For Ni3PdGe4 (Pm) we search for the strain along [100] under uniaxial stress that gives a volume per atom of 13.754 Å³ within 0.005 Å³. Each run is a PBEsol calculation in GPAW 26.7.0. Calculations can be done at -3, -2, -1 and 0 %, and at no other setting.

The first run, at -1 %, gives 13.795 Å³. The value so far is too high. Since stretching a crystal usually gives it more volume, the next setting to try is -3 %, which gives 13.738 Å³. From the last two runs, a straight line predicts the target at roughly -2.4 %. The nearest setting on offer is -2 %. It yields 13.764 Å³. Between the neighbouring settings -3 % and -2 % the result passes through 13.754 Å³, but neither run lands within the tolerance. The nearest is -2 % with 13.764 Å³. A straight line between the two results puts the crossing at about -2.4 %. No setting is found.